# Finding the strain along [0001] under uniaxial stress that gives Fe8Ni3Pt (P-3m1) a chosen mean nearest-neighbour distance

For Fe8Ni3Pt (P-3m1), the task is to find the strain along [0001] under uniaxial stress at which the mean nearest-neighbour distance equals 2.4863 Å to within 0.0010 Å. The runs below are PBEsol calculations done in VASP. The set of allowed settings is limited to -1.5, -0.75, 0, +0.75 and +1.5 %.

As a starting point, we take −1.5 %. The result is 2.4784 Å. To correct a value that is too low, we use the fact that stretching a crystal usually moves its atoms apart. This leads to 0 %, and the run gives 2.4933 Å. From the last two runs, a linear estimate gives about −0.70 %. The run at −0.75 %, the nearest setting available, yields 2.4870 Å. This meets the tolerance, and the search finishes.